The task is to find, among 12 crystals of space group Cm, a crystal whose band gap is 1.6 eV to within 0.1 eV. Each candidate is calculated in turn with WC, using SIESTA. Before these calculations, all structures were relaxed with a different method, PBEsol. Below you find the mean atomic mass of each candidate, taken as known before the search starts.

| candidate | mean atomic mass (u) |
|---|---|
| ZnHg3Te2Se2 | 135.0 |
| CdGe2SnN4 | 54.1 |
| Zr2TaCo3 | 90.0 |
| AlGaO3 | 28.9 |
| Ba3TiAl2O8 | 45.8 |
| Y2SiGeO7 | 35.5 |
| AlGa2In3Sb6 | 103.5 |
| CdGe2SnP4 | 62.5 |
| Ti3W3C5 | 68.7 |
| ZnCd3Se3S | 83.9 |
| LaAs3O8 | 41.0 |
| Si4GeSn | 50.6 |

The choice of candidates is guided by earlier results for crystals of space group Cm, in which a higher mean atomic mass mostly comes with a smaller band gap.

1. The calculation for Ba3TiAl2O8, our first candidate, yields 2.3 eV.
2. Too high. A crystal with a higher mean atomic mass should bring us closer, so we try CdGe2SnP4 with 62.5 u, which gives 0.0 eV.
3. A straight line through the last two results puts the target at a mean atomic mass of about 50.9 u. Nearest remaining: Si4GeSn (50.6 u), which gives 0.3 eV.

After three runs, the search ends without a match. Judging by the results so far and the rule that guided the search, the crystal we want should have a mean atomic mass between 45.8 u and 50.6 u, yet none of the untried candidates falls in that range. The closest result was that of Ba3TiAl2O8, at 2.3 eV.